Finding a wanted density among crystals that contain chlorine

Calculations with PET-OMat-S in UPET 0.3.1 are run on 12 crystals that contain chlorine, one after the other, until one has a density of 3.037 g/cm³ within 0.100 g/cm³.

For each candidate, the mean atomic mass is known in advance. The values are:

| candidate | structure | mean atomic mass (u) |
|---|---|---|
| ZrBrCl | P4/nmm | 68.9 |
| ZnSnPbCl6 | P312 | 67.1 |
| RbKNaInCl6 | F-43m | 47.5 |
| BaSrPCl | P4/mmm | 72.8 |
| CsRbSnCl6 | F-43m | 61.1 |
| Ni3Sn2PCl | R3m | 68.6 |
| CsRbTl2Cl6 | F-43m | 84.0 |
| CsTlCl3 | Fm-3m | 88.7 |
| In2Ag2IBr2Cl | P4mm | 95.9 |
| Li6VBr7Cl | I4mm | 45.8 |
| NiAgAsCl | R3m | 69.2 |
| Tl2GeI3Cl3 | R3m | 107.6 |

In earlier results for crystals that contain chlorine, mean atomic mass and density mostly rise together. We pick candidates with this in mind.

The first candidate is In2Ag2IBr2Cl. Its density comes out at 4.223 g/cm³.

The result exceeds the target. We move to BaSrPCl, with a lower mean atomic mass of 72.8 u, and get 3.758 g/cm³.

To bring the value down, a crystal with a lower mean atomic mass is chosen. This is CsRbSnCl6 (61.1 u), which gives 3.056 g/cm³.

This is the crystal sought. The search ends after three runs.